Which of 15 point defects in crystals that contain tantalum has a change in volume per atom of -0.71 %, within 0.10 %? The change in volume per atom is calculated for one candidate at a time, with r2SCAN+D3(BJ) in VASP. Earlier calculations provide the distance to the site's neighbours. The table shows it for each candidate.

| candidate | crystal structure | defect | mean distance to neighbours (Å) |
|---|---|---|---|
| TaMo3S8 | P-6m2 | As-doped, cell of 36 atoms | 2.606 |
| ZrHfTa2Se8 | P2/m | 12.5% As | 2.607 |
| TaSn2SeS5 | P3m1 | Br-doped, cell of 36 atoms | 2.831 |
| TaMoTe2Se2 | P3m1 | Br-doped, cell of 24 atoms | 2.707 |
| TaWTe2Se2 | P3m1 | As-doped, cell of 24 atoms | 2.577 |
| TaSnSe2S2 | Pm | Sb-doped, cell of 24 atoms | 2.926 |
| TaNbW2Se8 | Pmm2 | Bi-doped, cell of 24 atoms | 3.003 |
| TaMoS4 | P-6m2 | I-doped, cell of 24 atoms | 2.754 |
| HfTaSnSe6 | P3m1 | Bi-doped, cell of 36 atoms | 2.795 |
| Ta3MoSe8 | Cm | 12.5% P | 2.436 |
| TaMoSe2S2 | P-6m2 | P-doped, cell of 24 atoms | 2.446 |
| TaWSeS3 | P3m1 | 8.33% P | 2.444 |
| TaMo3Se8 | P-6m2 | Te-doped, cell of 36 atoms | 2.706 |
| TiTaMo2S8 | Pmm2 | As-doped, cell of 48 atoms | 2.666 |
| Ta2CuS4 | P3m1 | Br-doped, cell of 28 atoms | 2.287 |

For point defects in crystals that contain tantalum, those with a larger distance to the site's neighbours mostly have a larger change in volume per atom. This guides the choice. Bi-doped HfTaSnSe6 is calculated first. Its change in volume per atom is 1.10 %. The value is too high. A smaller distance to the site's neighbours should help, so we try Ta3MoSe8 with 12.5% P (2.436 Å). It gives -0.77 %. This crystal matches the target. The search ends.